Controlling the minimum direct gap of Sn4Se3S5 (R3m) by biaxial strain in the (0001) plane

At what biaxial strain in the (0001) plane does the minimum direct gap of Sn4Se3S5 (R3m) reach 1.39 eV within 0.02 eV? Runs with HSE06@PBE in GPAW settle this. All structures were first relaxed with LDA and then used for these calculations. Calculations are available only at -1.6, -0.8, 0, +0.8 and +1.6 %, so the answer must be chosen from these settings.

Starting at -0.8 % gives 1.15 eV. With the value below the target and no slope available from one run, a second run is made at 0 %, giving 1.24 eV. A linear estimate places the target at about +1.33 %. At +1.6 %, the nearest available setting, the result is 1.39 eV. The target of 1.39 eV is thereby reached within the tolerance, after three runs in total.